Runs with r2SCAN in VASP 6.6.1 search for the strain along [001] under uniaxial stress that brings the uniaxial stress of Ti2SiGe3 (C2) to 1.1 GPa, within 0.3 GPa. At -1, -0.5, +0.5 and +1 % a run is possible, and at no other setting.

Starting at +1 % yields 2.6 GPa.
Current value: too high. It is known that more stretching needs more tensile stress. Accordingly, +0.5 % comes next and gives 1.3 GPa.
Here the search ends, since the result is within the tolerance.